The task is to find the biaxial strain in the (0001) plane at which Mg2GeO4 (P-3m1) has a mean nearest-neighbour distance of 1.8840 Å, to within 0.0005 Å. Each run uses PBE in GPAW 26.7.0. Runs can only be done at -1, -0.5, 0, +0.5 and +1 %. Nothing in between is available.

A first run at 0 % gives a value of 1.8794 Å.

The value so far is too low. Since stretching a crystal usually moves its atoms apart, the next run moves to +0.5 %, which gives 1.8818 Å.

The linear estimate from the last two runs puts the target near +0.96 %. We run at +1 %, the closest setting, and obtain 1.8843 Å.

This meets the tolerance, which ends the search after three runs.